### Target ionisation energy within films that contain titanium

The search covers 13 films that contain titanium. Its aim is an ionisation energy of 7.8 eV, within 0.1 eV. Each step is one calculation with PBE in Quantum ESPRESSO 7.5.

The table below lists one value per candidate. That value is the band gap, taken from earlier calculations.

```json
[
  {"candidate": "TiO2(100)", "crystal structure": "Pbcn", "film": "9.2 Å", "band gap (eV)": 2.394},
  {"candidate": "MgTiN2(001)", "crystal structure": "Pnma", "film": "7.1 Å", "band gap (eV)": 1.598},
  {"candidate": "Sr2HfTiO6(100)", "crystal structure": "I4/m", "film": "8.5 Å", "band gap (eV)": 2.919},
  {"candidate": "TiC(0001)", "crystal structure": "P6_3/mmc", "film": "4.3 Å", "band gap (eV)": 0.857},
  {"candidate": "Ti3Se2O4(001)", "crystal structure": "–", "film": "7 Å, Se at the surface", "band gap (eV)": 0.647},
  {"candidate": "ZrTiPb2O6(010)", "crystal structure": "Amm2", "film": "4.0 Å", "band gap (eV)": 1.520},
  {"candidate": "La2MgTiO6(010)", "crystal structure": "P2_1/c", "film": "5.7 Å", "band gap (eV)": 3.237},
  {"candidate": "TiSnO4(010)", "crystal structure": "Cmmm", "film": "10.1 Å", "band gap (eV)": 1.513},
  {"candidate": "Zr2HfTiO8(010)", "crystal structure": "Cmmm", "film": "10.3 Å", "band gap (eV)": 1.538},
  {"candidate": "TiWO4(001)", "crystal structure": "P2_1/c", "film": "5.0 Å", "band gap (eV)": 0.392},
  {"candidate": "TiSiC2(10-10)", "crystal structure": "P6_3mc", "film": "8.3 Å", "band gap (eV)": 0.382},
  {"candidate": "HfTiO4(010)", "crystal structure": "Pc", "film": "15.0 Å", "band gap (eV)": 2.911},
  {"candidate": "TiNbO4(001)", "crystal structure": "P2_1/c", "film": "5.1 Å", "band gap (eV)": 0.148}
]
```

This search draws on earlier results for films that contain titanium. In those, the ionisation energy was mostly higher when the band gap was larger. The next candidate is chosen accordingly.

1. First, Zr2HfTiO8(010) is calculated. It gives 6.8 eV.
2. The value is too low. The search moves to a larger band gap. For TiO2(100), with 2.394 eV, the result is 7.8 eV.

This crystal meets the target of 7.8 eV. The search ends here.